Setting the volume per atom of Hf2GeSnO8 (Cmmm) by adjusting the biaxial strain in the (001) plane

The aim is to find the biaxial strain in the (001) plane at which the volume per atom of Hf2GeSnO8 (Cmmm) equals 11.747 Å³ to within 0.010 Å³. I use PBEsol calculations carried out with VASP. For this question I was limited to -0.5, 0, +0.5 and +1 %.

I start at 0 % and obtain 11.590 Å³. At this point my result was too low. It is known that stretching a crystal usually gives it more volume, so the next setting I chose was +0.5 %, and it yielded 11.669 Å³. The last two runs, joined by a straight line, put the target at roughly +0.99 %. At +1 %, the nearest available setting, I find 11.751 Å³. This matches the target of 11.747 Å³ within the tolerance, so I stopped the search after three runs.